# Finding the biaxial strain in the (001) plane at which TiV3O8 (P2/m) reaches a target volume per atom

Which biaxial strain in the (001) plane gives TiV3O8 (P2/m) a volume per atom of 10.290 Å³, to within 0.009 Å³? This is determined by calculations with CHGNet 0.3.0 in the chgnet package. Only the settings -2.25, -1.5, -0.75 and 0 % are available for runs.

At −0.75 %, the result is 10.362 Å³. Because stretching a crystal usually gives it more volume, a value that is too high calls for a move toward −1.5 %. That run gives 10.311 Å³.

Not yet far enough. The search continues to −2.25 %, where the result is 10.265 Å³. The search ends without a match. Interpolating linearly between −2.25 % and −1.5 % puts 10.290 Å³ near −1.84 %, but no available setting lies there. −1.5 % comes closest, at 10.311 Å³.

For reference, the runs described so far, in the order they were made:

```
strain (%)  volume per atom (Å³)
−0.75                     10.362
−1.5                      10.311
−2.25                     10.265
```